Among 8 crystals that contain niobium, we look for one whose density comes to 6.7 g/cm³ within 0.1 g/cm³, calculating the density with SCAN in VASP for one candidate after another. The candidates are listed below together with their mean atomic mass, which is known already.

```
candidate           mean atomic mass (u)
TiNbGe4 (F222)                        72
NbRh3 (Cu3Au type)                   100
NbC (rock salt)                       52
Sr2TiNbO6 (P4/mmm)                    41
Ba2ZrNbO6 (Fm-3m)                     55
TiNbCN (R3m)                          42
Nb2AlC (R3m)                          56
ZrHf2NbO8 (Pmm2)                      56
```

The candidates are chosen with a rule drawn from earlier results for crystals that contain niobium, in which those with a higher mean atomic mass have mostly shown a higher density. Taking Sr2TiNbO6 as the first candidate, we obtain a density of 5.5 g/cm³. To raise the result, a crystal with a higher mean atomic mass is chosen, namely NbC at 52 u, and it yields 7.8 g/cm³. On a linear estimate from the last two results, the target corresponds to a mean atomic mass of roughly 47 u. The closest remaining candidate is TiNbCN, at 42 u, which yields 6.7 g/cm³. This meets the target 6.7 g/cm³ within the tolerance, and the search among the crystals concludes after three runs.